### Biaxial strain in the (001) plane and the lattice thermal conductivity at 300 K of SrO (rock salt)

Question: at which biaxial strain in the (001) plane does the lattice thermal conductivity at 300 K of SrO (rock salt) reach 11.4 W/(m K), within 0.1 W/(m K)? Answered by calculations with PET-OMat-S in UPET. Given: calculations can be carried out at -3, -2, -1 and 0 % and at no intermediate or further setting.

At 0 %, the first run gives 9.7 W/(m K). The starting setting was at one end of the range, and it fell short. Hence only settings on the opposite side are left, and -1 % is tried next, giving 10.8 W/(m K). Estimate (straight line, last two runs): -1.5 %. Available setting closest to it: -2 %, with 11.2 W/(m K). The step helped but fell short. Going further, to -3 %, gives 11.4 W/(m K). That meets the target of 11.4 W/(m K) within the tolerance, so no further run is needed.

All runs described above are listed below in the order in which they were made.

| strain (%) | lattice thermal conductivity at 300 K (W/(m K)) |
|---|---|
| 0 | 9.7 |
| -1 | 10.8 |
| -2 | 11.2 |
| -3 | 11.4 |